Our aim is to tune the biaxial strain in the (001) plane until the band gap of Zn3Cd2TeSe4 (Imm2) equals 0.496 eV within 0.007 eV, with every step computed using PBE in VASP. In answering it, we can draw only on calculations at -3, -1.5, 0, +1.5 and +3 %, the settings at which runs are possible.

We begin at 0 %, where the calculation yields 0.466 eV.

The value so far lies below the target. Since one run cannot show the direction to go, we try +3 % next and obtain 0.512 eV.

From the last two points, a straight line hits the target at about +2.0 %. Running at +1.5 %, as close as the settings allow, yields 0.494 eV.

With this result inside the tolerance, the search stops, having taken three runs in total.